Which pressure gives H4C8N (P-1) a volume per atom of 9.5 Å³? The tolerance is 0.1 Å³. Runs with PET-OMat-S+D3(BJ) in UPET settle this. Only the settings 0, 1, 2 and 3 GPa are available for runs.

The first run, at 3 GPa, gives 8.8 Å³. The value so far is too low. It is known that pressure lowers the volume per atom. The next setting is chosen on the side this points to. That setting is 2 GPa. It gives 9.1 Å³. Drawing a straight line through the last two results gives about 0.7 GPa. The closest setting available is 1 GPa. It yields 9.5 Å³. The result matches the target of 9.5 Å³ within the tolerance. The search stops after three runs.